At which pressure does Hg3S2Cl2 (I2_13) have a volume per atom of 27.79 Å³, within 0.20 Å³? To be answered by PBE calculations in the unnamed plane-wave code. Runs are available only at 0, 1, 2 and 4 GPa.

Initial setting 1 GPa, result 26.78 Å³. 0 GPa was chosen next because pressure lowers the volume per atom and the value so far is too low. It gives 27.83 Å³. This is within the tolerance around the target of 27.79 Å³, so the search ends here after two runs. Exactly 27.79 Å³ would lie near 0.04 GPa, interpolating between the runs.